At which biaxial strain in the (001) plane does the c-axis Drude plasma energy of TiAl (P4/mmm) reach 4.55 eV, within 0.02 eV? Calculations with r2SCAN in the unnamed plane-wave code answer this. For this question the available settings are -3, -1.5, 0, +1.5 and +3 %. No other values can be computed.

The result of the first run, at -3 %, is 4.77 eV.
The search began at the edge of the available settings, where the result came out too high. This leaves one direction open, and the run with -1.5 % gives 4.64 eV.
A linear estimate from the last two results places the target near -0.5 %, so the next run is at 0 %, the closest setting. It gives 4.60 eV.
A straight line through the last two runs reaches the target at about +1.9 %. The nearest available setting is +1.5 %, which gives 4.56 eV.
The result lies within the tolerance, and the search stops here.

All runs from the preceding steps appear in the table below, kept in the order in which they were made.

```
strain (%),c-axis Drude plasma energy (eV)
-3,4.77
-1.5,4.64
0,4.60
1.5,4.56
```